Target: a band gap of 1.675 eV for ZnSe (wurtzite), within 0.030 eV. Variable: thickness of a film with (10-10) faces. Method: PBEsol in Quantum ESPRESSO 7.5. The settings at which a run can be performed are 3.4, 6.9, 10.3 and 13.8 Å, and no intermediate values are available.

Starting point: 6.9 Å, with a result of 1.842 eV. Too high. A second run at 10.3 Å is needed to see which way the value moves. It gives 1.687 eV. With this result inside the tolerance of the target, the search is complete.